### Picking one of the crystals that contain carbon by its minimum optical phonon frequency

The search covers 11 crystals that contain carbon, looking for a minimum optical phonon frequency of 189 cm⁻¹ within 4 cm⁻¹. I calculated the minimum optical phonon frequency for one candidate at a time, with GFN1-xTB in tblite 0.8.0. We already have the bulk modulus of each candidate from previous calculations. They are:

```
candidate   structure  bulk modulus (GPa)
Si5SnC4           R3m                 173
TaSi5C6          P31m                 187
Ti4CN3           C2/m                 243
HfSi3C4          Amm2                 167
V3WC4           P-3m1                 195
Si4Ge3SnC2         Cm                 107
ZrSi5C6          P31m                 186
Si5Ge3SnC3       P3m1                 102
Ti3VC2N2           Cm                 248
HfV5CN5          P3m1                 183
HfTi5C3N3          Pm                 230
```

Earlier results for crystals that contain carbon show that those with a higher bulk modulus mostly have a higher minimum optical phonon frequency. That gives a sensible way to choose which candidate to try.

The first candidate is ZrSi5C6, and its minimum optical phonon frequency comes out at 149 cm⁻¹.

The value is too low. Going to a higher bulk modulus leads to HfTi5C3N3 at 230 GPa, which gives 106 cm⁻¹.

Against expectation, the result for HfTi5C3N3 is further from the target. The bulk modulus is evidently not the whole story, so the search continues. Since the value falls short, the next candidate is Ti3VC2N2, whose bulk modulus of 248 GPa is higher. The result is 188 cm⁻¹.

That is close enough to 189 cm⁻¹, so the search stops with this crystal.